# Finding the biaxial strain in the (0001) plane that gives PtSeS (P3m1) a target mean nearest-neighbour distance

At what biaxial strain in the (0001) plane does the mean nearest-neighbour distance of PtSeS (P3m1) come to 2.478 Å, within 0.003 Å? To find out, we ran rev-vdW-DF2 calculations in VASP at several settings. Because runs can only be done at -3, -1.5, 0, +1.5 and +3 %, the question has to be settled at one of these settings.

The search begins at 0 %, where the value is 2.467 Å. Our current value is too low. Physics points the way here: stretching a crystal usually moves its atoms apart. Following that, we moved to +1.5 % and obtained 2.480 Å. This lies within the tolerance of the target, so the search ends here, after two runs. Between the runs, the value of 2.478 Å would be hit exactly at around +1.27 %.